Among 9 crystals of space group I-4, we look for one whose effective hole mass comes to 0.484 mₑ within 0.060 mₑ, calculating the effective hole mass with r2SCAN in VASP 6.6.1 for one candidate after another. For each of the candidates, the minimum direct gap has been determined in previous calculations. The values are as follows.

| candidate | minimum direct gap (eV) |
|---|---|
| ScHf2TaO8 | 4.48 |
| KLaZrHfO6 | 4.38 |
| ZnGaInTe4 | 1.40 |
| YAlGa2N4 | 2.95 |
| LiLaZrHfO6 | 4.34 |
| MgCd4S5 | 1.99 |
| NaLaZrHfO6 | 4.42 |
| MgCu2GeSe4 | 0.52 |
| Mg2SiSnAs4 | 1.55 |

In earlier results for crystals of space group I-4, the minimum direct gap and the effective hole mass have mostly risen together, so that a larger minimum direct gap points to a larger effective hole mass. This serves as a guide for the search. For the first candidate, KLaZrHfO6, the effective hole mass is found to be 1.331 mₑ. Since the result exceeds the target, we turn to a smaller minimum direct gap and take MgCd4S5, with 1.99 eV, which gives 0.442 mₑ. This is the crystal that was sought, and the search ends here.